Matching a specified band gap among crystals of space group P2_12_12_1

This search determines which of 11 crystals of space group P2_12_12_1 reaches a band gap of 3.299 eV within 0.100 eV. The band gap is obtained with PBEsol in VASP 6.6.1, for one candidate per run. For each candidate, the volume per atom from earlier calculations is as follows.

<table>
<tr><th>candidate</th><th>volume per atom (Å³)</th></tr>
<tr><td>YAgSe2</td><td>23.717</td></tr>
<tr><td>Ag2Se</td><td>19.050</td></tr>
<tr><td>ZrHfO4</td><td>11.482</td></tr>
<tr><td>SnF2</td><td>17.142</td></tr>
<tr><td>Na2SnO2</td><td>16.344</td></tr>
<tr><td>La2WO6</td><td>14.586</td></tr>
<tr><td>Na2GeO2</td><td>14.779</td></tr>
<tr><td>LaAgSe2</td><td>26.400</td></tr>
<tr><td>ScAgSe2</td><td>21.345</td></tr>
<tr><td>Na2PbO2</td><td>16.663</td></tr>
<tr><td>Ba3B2As4</td><td>30.607</td></tr>
</table>

Among crystals of space group P2_12_12_1, a larger volume per atom has mostly gone with a smaller band gap in earlier results. The next candidate is chosen on this basis.

The search begins with YAgSe2, which gives 1.020 eV.

Below target. Selecting a smaller volume per atom: ZrHfO4, volume per atom 11.482 Å³, result 3.628 eV.

Assuming a linear relation between the last two points gives 13.025 Å³. The remaining candidate closest to this in volume per atom is La2WO6 (14.586 Å³). Its value is 3.325 eV.

This crystal is the one sought, and the search ends.